### Finding the strain along [001] under uniaxial stress that gives TiN (rock salt) a chosen density

We look for the strain along [001] under uniaxial stress that brings the density of TiN (rock salt) to 5.63 g/cm³ within 0.01 g/cm³, using PBEsol in VASP 6.6.1. Runs are possible at -3, -1.5, 0, +1.5 and +3 %, and at no other setting.

The search begins at 0 %, which gives 5.52 g/cm³. We know that stretching a crystal usually lowers its density. With the current value too low, this points to -1.5 %, which yields 5.58 g/cm³.

The linear estimate from the last two runs points to about -2.7 %. We run at -3 %, the closest available setting, and obtain 5.63 g/cm³. With this run the target 5.63 g/cm³ is met within the tolerance. The search is complete after three runs.